At which strain along [001] under uniaxial stress does the uniaxial stress of InHO2 (Pmn2_1) reach 5.030 GPa, to within 0.500 GPa? Calculations with PBEsol in VASP are used to find out. Calculations can be run only at the following settings: -3, -1.5, +1.5 and +3 %.

Starting at −1.5 %, we obtain −2.637 GPa.

The current value is too low. It is known that more stretching needs more tensile stress, so the appropriate next step is +3 %, for which the value is 4.836 GPa.

At +3 %, with 4.836 GPa, the target of 5.030 GPa is met. This took two runs.